## Finding the biaxial strain in its plane that gives WMoS4 (single layer) the wanted minimum direct gap

We looked for the biaxial strain in its plane at which the minimum direct gap of WMoS4 (single layer) comes to 2.096 eV, give or take 0.020 eV. All runs were done with HSE06 in Quantum ESPRESSO 7.5. The structures used here come from an earlier relaxation with PBE. Runs exist for -1, 0, +1 and +2 % and for no other settings.

The first run, at −1 %, gives 2.360 eV.

An extreme setting was tried first. The value there is too high. Only one direction is left open. Setting +1 % is run next. It yields 2.100 eV.

This lands within the tolerance around the target of 2.096 eV, so no further runs are needed.